Using PBE in VASP 6.6.1, we searched for the strain along [11-20] under uniaxial stress giving a volume per atom of 10.518 Å³ for SiSn3O8 (R-3), to within 0.010 Å³. Only the settings 0, +1, +2 and +3 % were accessible to the calculations.

The search began at 0 %, with a result of 10.440 Å³. Because stretching a crystal usually gives it more volume, and the value so far was too low, we moved to +2 %. It gave 10.537 Å³. With the target between the values at 0 % and +2 %, the next choice was +1 %. This gave 10.488 Å³. No setting met the tolerance. The target of 10.518 Å³ lay between the results for +1 % and +2 %, which are neighbouring settings, but neither was close enough. The closest was +2 %, at 10.537 Å³, and a straight line between the two results reached the target at about +1.6 %.

The runs described above are summarised below in chronological order.

\begin{tabular}{lr}
\hline
strain (\%) & volume per atom (Å³) \\
\hline
0 & 10.440 \\
2 & 10.537 \\
1 & 10.488 \\
\hline
\end{tabular}